**Refractive index at 589 nm among crystals that contain oxygen**

Calculations with HSE06 in VASP are made, one candidate after another, to find which of 14 crystals that contain oxygen reaches a refractive index at 589 nm of 1.977 within 0.030.

Earlier calculations provide the minimum direct gap for every candidate. These values are given in the following table.

```
candidate	structure	minimum direct gap (eV)
TiGeO4	I-4	6.3
BaO	NiAs type	3.9
Li3TaO4	I-43m	6.1
MgSiO3	R-3	8.3
W3MoO12	I4mm	1.5
Ba2HfTiO6	Fm-3m	4.0
Mg4ZnHgO6	P-3m1	2.6
TiO2	I4_1/amd	4.0
TeO2	P4_12_12	4.2
SrSnO3	Imma	3.6
SiO2	P3_221	8.0
KO	P4_2/mnm	3.2
BeO	P4_2/mnm	9.2
Sc2Ge2O7	C2/m	6.4
```

For crystals that contain oxygen, previous results indicate that the refractive index at 589 nm is mostly lower where the minimum direct gap is larger. The choice of the next candidate is based on this trend. The search begins with BeO. Its refractive index at 589 nm is calculated to be 1.627. A smaller minimum direct gap is called for, as the last value was too low. For Sc2Ge2O7, with a minimum direct gap of 6.4 eV, the calculation gives 1.781. On a linear estimate from the two most recent results, the target corresponds to a minimum direct gap near 2.8 eV. The closest remaining candidate is Mg4ZnHgO6, at 2.6 eV. Its result is 1.966. This crystal is the one sought, and the search concludes after three runs.